Finding a crystal with a target bulk modulus among crystals that contain zirconium

The aim is to find, among 11 crystals that contain zirconium, one with a bulk modulus of 141.22 GPa to within 3.00 GPa. I compute the bulk modulus for one candidate at a time using RPBE in SIESTA.

From earlier calculations, I have the following values of volume per atom for the candidates.

```
candidate,volume per atom (Å³)
ZrW2Mo (P2/m),17.484
ZrC (NiAs type),13.234
ZrSnO3 (cubic perovskite),14.821
Zr4Co4Sb3As (P-43m),18.843
SrZrO3 (cubic perovskite),14.910
ZrW (Cmmm),18.949
ZrGeO3 (cubic perovskite),14.384
ZrO2 (P4_2/mnm),13.309
ZrC (rock salt),13.245
ZrO2 (I4_1/amd),14.905
ZrTa (Cmmm),20.608
```

Earlier results for crystals that contain zirconium show that those with a larger volume per atom mostly have a lower bulk modulus. I use this trend to guide the choice of the next candidate.

1. A first calculation for ZrGeO3 yields 156.84 GPa.
2. The result exceeds the target. I therefore choose SrZrO3, whose volume per atom is larger at 14.910 Å³, and obtain 142.51 GPa.

I therefore take this crystal as the one I was looking for, since its result meets the target within the tolerance. In total I made two runs.